## Which of the crystals that contain oxygen has the wanted band gap

Problem: which of the 10 crystals that contain oxygen has a band gap of 4.2 eV, to within 0.1 eV? The band gap is calculated with PBE in Quantum ESPRESSO, one candidate at a time.

From earlier calculations, the formation energies of the candidates are as follows.

```
candidate           formation energy (eV/atom)
TaAsO4 (Cmcm)                           -2.016
La2YAlO6 (R-3)                          -3.299
TiCrO2 (P-3m1)                          -1.669
Sr2ZrHfO6 (P4/mmm)                      -3.295
ZrHfSn2O6 (P4/mmm)                      -2.365
YVSe2O2 (P-4m2)                         -1.287
Mg3Zn5O8 (C2)                           -1.855
Al3Ga3WO12 (R3)                         -2.216
Ca2TiPbO6 (Fm-3m)                       -2.246
LaYGa2O6 (P4/mmm)                       -2.497
```

In earlier results for crystals that contain oxygen, the formation energy and band gap mostly move in opposite directions, a higher formation energy going with a smaller band gap. This shapes the choice.

Starting with Sr2ZrHfO6, the calculated band gap is 3.5 eV. Too low, so La2YAlO6 is tried next, with its lower formation energy of -3.299 eV/atom. Result: 4.2 eV. That matches the target within the tolerance, and the search is complete after two runs.